Sought here is the biaxial strain in the (001) plane at which NiGe (Pnma) attains a volume per atom of 13.30 Å³, within 0.01 Å³, as calculated with PET-MAD-S 1.6 in UPET 0.3.1. Calculations can only be run at 0, +1, +2 and +3 %.

With the first setting, +2 %, the value is 13.49 Å³. Because stretching a crystal usually gives it more volume, a value that is too high calls for a move toward 0 %. The run there gives 13.30 Å³. With this, the search is complete after two runs.